We search 11 crystals of four elements for an effective electron mass of 0.60 mₑ, within 0.02 mₑ. Each candidate needs its own calculation. These use LDA in CP2K. The band gap of each candidate was calculated earlier. The next table gives these values.

| candidate | structure | band gap (eV) |
|---|---|---|
| K2MgZnF6 | Fm-3m | 5.549 |
| ScAlIn2O6 | Cm | 2.228 |
| Al5InSb4As2 | Cm | 0.576 |
| Ti2SiPbO8 | P3m1 | 2.161 |
| CaZn6CdS8 | P-42m | 1.854 |
| Mg2GaAgSe4 | I-42m | 1.136 |
| Y2Sc5InN8 | C222 | 0.322 |
| ScAlCu2O4 | P-3m1 | 1.909 |
| MgMnTeSe | Pmm2 | 1.530 |
| MgHgTeSe | Pmm2 | 0.365 |
| ScAlIn2N4 | Pm | 1.311 |

Among crystals of four elements, a larger band gap mostly goes with a larger effective electron mass. This is known from earlier results. It guides the choice of candidates.

Ti2SiPbO8 is calculated first. Its effective electron mass is 0.73 mₑ. Too high. We move to a smaller band gap and choose ScAlIn2N4 (1.311 eV). The result is 0.24 mₑ. A straight line through the last two results puts the target at a band gap of about 1.935 eV. Of the remaining candidates, ScAlCu2O4 comes nearest, with 1.909 eV. It gives 0.61 mₑ. This crystal meets the tolerance. The search ends after three runs.